## Target formation energy in crystals that contain niobium

Goal: find one of 12 crystals that contain niobium with a formation energy of −2.159 eV/atom, within 0.060 eV/atom. Candidates are calculated one by one with PBE in Quantum ESPRESSO 7.5.

Each candidate's mean atomic mass is already known. It is listed below.

```
candidate            mean atomic mass (u)
HfNb2N3 (I4/mmm)                    67.72
NbPtIrMo5 (Pmm2)                   119.99
TaNb5N6 (Cm)                        60.79
NbMnSi (P-62m)                      58.64
TaNbTl6Se4S4 (Cmm2)                121.52
TaNbN2 (P4/mmm)                     75.47
Li8NbO6 (R-3)                       16.29
Nb5N6 (P6_3/mcm)                    49.87
TiNb4N5 (I4/mmm)                    48.95
Nb4AlC3 (P6_3/mmc)                  54.33
TaNbH2O6 (C2/c)                     37.19
TaNb5N6 (P3m1)                      60.79
```

Among crystals that contain niobium, a higher mean atomic mass mostly goes with a higher formation energy. Earlier results show this, and the search uses it.

We start with TaNbTl6Se4S4. It gives −0.646 eV/atom.

This is too high. So a crystal with a lower mean atomic mass is next: TaNbH2O6, with 37.19 u. It gives −2.194 eV/atom.

The search is complete. This is the crystal it was looking for.